# A target Debye temperature among crystals of three elements

We have 11 crystals of three elements and want the one whose Debye temperature is 298 K, within 20 K. Each candidate gets its own MACE-MPA-0 calculation in MACE, one after another.

To start with, this is the mean nearest-neighbour distance of each candidate from earlier calculations:

| candidate | structure | mean nearest-neighbour distance (Å) |
|---|---|---|
| ZnOsO4 | P2/c | 1.9117 |
| Li2LaGa | Heusler | 2.9754 |
| CrFeRh2 | Pmmm | 2.6281 |
| Li2LaCd | Heusler | 3.1244 |
| AlFeO3 | R3c | 1.9167 |
| CoCu2Ag | P6/mmm | 2.5399 |
| NbCo6Ge6 | P6/mmm | 2.4382 |
| W3Mo5N8 | P-6m2 | 2.1593 |
| Ti4VN5 | R-3m | 2.0994 |
| Ni3RuSi8 | R-3m | 2.3608 |
| SrZrO3 | Pnma | 2.2099 |

We lean on earlier results for crystals of three elements here, which show that those with a larger mean nearest-neighbour distance mostly have a lower Debye temperature. The first candidate is NbCo6Ge6, with a Debye temperature of 423 K. We're above the target, so we pick CrFeRh2, whose mean nearest-neighbour distance of 2.6281 Å is larger. That gives 439 K. The rule of thumb let us down with CrFeRh2, whose result moved away from the target. The mean nearest-neighbour distance is only part of the picture, and we continue. We're above the target, so we pick Li2LaGa, whose mean nearest-neighbour distance of 2.9754 Å is larger. That gives 298 K. That matches the target of 298 K, so this is the crystal the search was after.